### Finding a crystal with a chosen maximum zone-centre phonon frequency without LO shift among crystals with the rock-salt structure

We look for a crystal with a maximum zone-centre phonon frequency without LO shift of 257.9 cm⁻¹, give or take 10.0 cm⁻¹, among 14 crystals with the rock-salt structure. Each candidate is calculated in turn with PBEsol in VASP.

From earlier calculations, the volume per atom of each candidate is already known. The values are listed below.

| candidate | volume per atom (Å³) |
|---|---|
| TmP | 21.182 |
| LaAs | 28.519 |
| YSe | 23.044 |
| SnC | 13.345 |
| CdTe | 27.129 |
| InTe | 29.233 |
| LaTe | 32.608 |
| PaC | 15.910 |
| BeO | 5.944 |
| CoH | 6.069 |
| LiCl | 16.201 |
| SiSn | 21.729 |
| AgBr | 22.820 |
| SrSe | 29.849 |

In crystals with the rock-salt structure, as earlier results show, the maximum zone-centre phonon frequency without LO shift mostly decreases as the volume per atom becomes larger. This served as our guide in the search.

First we calculate SrSe and obtain 137.0 cm⁻¹. Since the value is too low, the next choice is YSe, with a smaller volume per atom of 23.044 Å³. Its result is 213.0 cm⁻¹. A linear estimate from the last two results gives a volume per atom of about 19.024 Å³. The closest remaining candidate is TmP, at 21.182 Å³. It gives 248.6 cm⁻¹. This crystal therefore meets the requirement, which completes the search after three runs.